Question: at which biaxial strain in its plane does the band gap of WS2 (single layer) reach 1.996 eV, within 0.040 eV? Answered with GFN1-xTB calculations in tblite. Runs are limited to 0, +0.75, +1.5 and +3 %.

At 0 % the calculation gives 2.159 eV. With the first run at one end of the range and its value too high, there is only one direction left to search. +1.5 % comes next and yields 1.810 eV.

Drawing a straight line through the last two results gives about +0.70 %. +0.75 % is the nearest setting and yields 2.010 eV. That lies close enough to the target of 1.996 eV, and the search stops here after three runs.